Target: a static permittivity of 23.24 for LaYO3 (P3m1), within 0.10. Setting: biaxial strain in the (11-20) plane. Method: PBE in VASP 6.6.1. Calculations are available only at -3.6, -2.4, -1.2 and 0 %.

At 0 %, the result is 24.26.

The search began at an end of the available settings. That result exceeds the target. The next candidate is −1.2 %, on the only side left. It yields 23.26. It matches the target of 23.24 within the tolerance. No further runs are needed.